The aim is the thickness of a film with (11-20) faces at which the mean nearest-neighbour distance of AlBPN (P3m1) comes to 1.7170 Å, within 0.0020 Å. The runs use PET-OMat-S in UPET. No setting other than 6.3, 7.9, 9.5 and 11.1 Å can be run.

A first calculation at 6.3 Å returns 1.7015 Å. An extreme setting was tried first and returned a value below the target. The search continues on the one side left, with 9.5 Å, which gives 1.7255 Å. Since the target falls between the values at 6.3 Å and 9.5 Å, the run at 7.9 Å, between them, comes next and gives 1.7174 Å. That result meets the target of 1.7170 Å within the tolerance. The search stops after three runs.